Identifying a crystal of suitable maximum atomic spin moment among crystals that contain silver

This section searches 10 crystals that contain silver for a maximum atomic spin moment of 1.80 μB, with a tolerance of 0.05 μB. Each candidate is calculated in turn with WC using FLEUR. Structural relaxation preceded these calculations and was performed with PBE. Earlier calculations give the density of states near the Fermi level of each candidate, listed in the following table.

| candidate | DOS within 0.2 eV of the Fermi level (states/eV per atom) |
|---|---|
| TiCo2Ag (P-6m2) | 0.85 |
| Cd3CoAgAu3 (P4mm) | 0.56 |
| LiNi2AgO4 (P2/m) | 0.38 |
| Cd3CoCu3Ag (P4mm) | 0.56 |
| CoAg (Cmmm) | 1.11 |
| MnNi4Ag3 (I4/mmm) | 0.99 |
| CoAg (P4/nmm) | 0.78 |
| LaV2AgO6 (P4/mmm) | 0.33 |
| Co2CuAg (P-6m2) | 1.03 |
| CoCuAgPt (Pmmm) | 1.30 |

Within crystals that contain silver, earlier results link a higher density of states near the Fermi level to a larger maximum atomic spin moment in most cases. The candidates are chosen accordingly.

The calculation for Cd3CoCu3Ag, taken first, yields 1.40 μB. Too low a value calls for a higher density of states near the Fermi level, so CoAg (P4/nmm) (0.78 states/eV per atom) follows. It gives 1.78 μB. This crystal matches the target 1.80 μB, so the search stops here after two runs.